The aim is to find the strain along [010] under uniaxial stress at which Ti2PdPtSi4 (Pm) has a transverse strain of 1.0 % to within 0.1 %, using PET-MAD-S 1.6 in UPET. We can carry out calculations at -2, -1, +1 and +2 %, and at no other settings.

Starting at -1 %, we obtain 0.4 %.

Because a crystal that is stretched in one direction usually shrinks across it, a result that is too low calls for a move towards -2 %. That run gives 0.9 %.

That meets the tolerance, and the search finishes after two runs.